The biaxial strain in its plane at which LaBr2 (single layer) reaches a target mean nearest-neighbour distance

At which biaxial strain in its plane does the mean nearest-neighbour distance of LaBr2 (single layer) come to 3.0746 Å, within 0.0020 Å? I answered this with calculations using PBE in GPAW. Only 0, +1, +2 and +4 % can be used as settings.

At 0 %, the first calculation yields 3.0611 Å.
The value so far is too low. Since stretching a crystal usually moves its atoms apart, I moved to +2 %, which gave 3.0757 Å.
This is within the tolerance of the target, so I stopped the search here.
By interpolation between the runs, the value of exactly 3.0746 Å corresponds to roughly +1.85 %.